Using MACE-MPA-0 in MACE, I looked for the biaxial strain in the (001) plane at which the mean nearest-neighbour distance of Rb6AlGaO6 (Cm) equals 2.249 Å to within 0.001 Å. I could only run the calculations at -3.6, -2.4, -1.2 and 0 %, so the answer has to come from those settings.

The first calculation, at −2.4 %, comes out at 2.237 Å.

So far the value was too low. It is well established that stretching a crystal usually moves its atoms apart, so the next setting to try was 0 %, and it gave 2.249 Å.

Since this is within the tolerance, there was no need for another run.